**Searching crystals of three elements for a wanted formation energy**

Which of 13 crystals of three elements has a formation energy of -0.57 eV/atom, within 0.10 eV/atom? We calculate the formation energy for one candidate at a time, with PBE+U in VASP. Here are the candidates with their known mean atomic mass:

```
candidate            mean atomic mass (u)
GdAgRh (Pnma)                       122.7
Gd3CrSb5 (P6_3/mcm)                 125.8
V2Rh4O9 (Pbam)                       43.8
VAg3F8 (Cmcm)                        43.9
Cr4CdO9 (P4/n)                       33.2
GdGa3Ru (Pm-3m)                      93.5
EuAlCo (Pnma)                        79.3
Ti3VO6 (Cmmm)                        29.1
RbFe2F5 (Imma)                       36.5
VAg2O3 (P2_1/c)                      52.4
Gd9W4Sb (P6_3/mmc)                  162.3
GdMn2F8 (I-42m)                      38.1
NiHg2F6 (P4_2/mnm)                   63.8
```

Earlier results for crystals of three elements show that those with a higher mean atomic mass mostly have a higher formation energy. We use this to guide the choice. The calculation for VAg3F8, the first candidate, gives -2.08 eV/atom. That is too low, so the next crystal should have a higher mean atomic mass: GdGa3Ru, with 93.5 u. It gives -0.54 eV/atom. That meets the target: GdGa3Ru gives -0.54 eV/atom. The search took two runs.